Question: which of 13 crystals that contain manganese has a volume per atom of 12.0 Å³, within 0.6 Å³? The volume per atom is calculated with PBEsol in VASP, one candidate at a time.

For all candidates the mean atomic mass is available in advance, as listed below.

```json
[
  {"candidate": "Mn2Al2SiGe (P4/nmm)", "mean atomic mass (u)": 44.1},
  {"candidate": "MnCu4HgGe2Te8 (Amm2)", "mean atomic mass (u)": 104.7},
  {"candidate": "MnSiO3 (R-3)", "mean atomic mass (u)": 26.2},
  {"candidate": "MnCuPt (P3m1)", "mean atomic mass (u)": 104.5},
  {"candidate": "Sr2MnFeO6 (P4/mmm)", "mean atomic mass (u)": 38.2},
  {"candidate": "KMnP (P4/nmm)", "mean atomic mass (u)": 41.7},
  {"candidate": "MgMnO3 (cubic perovskite)", "mean atomic mass (u)": 25.4},
  {"candidate": "Mn3Ga (Cmcm)", "mean atomic mass (u)": 58.6},
  {"candidate": "MnCo3Ni2Pt2 (C2/m)", "mean atomic mass (u)": 92.4},
  {"candidate": "MnCrSbP (P3m1)", "mean atomic mass (u)": 64.9},
  {"candidate": "Ta2VMn3Sn2 (Amm2)", "mean atomic mass (u)": 101.9},
  {"candidate": "MnFeCoNi5 (Pmmm)", "mean atomic mass (u)": 57.9},
  {"candidate": "MnZnO3 (R-3)", "mean atomic mass (u)": 33.7}
]
```

Among crystals that contain manganese, a higher mean atomic mass mostly goes with a larger volume per atom, according to earlier results. The choice of the next candidate follows this trend. Starting with Ta2VMn3Sn2 gives 15.5 Å³. Since the result exceeds the target, the search turns to MnCo3Ni2Pt2, whose mean atomic mass is lower, at 92.4 u. Its result is 12.0 Å³. With a deviation from 12.0 Å³ inside the tolerance, this crystal is the one sought.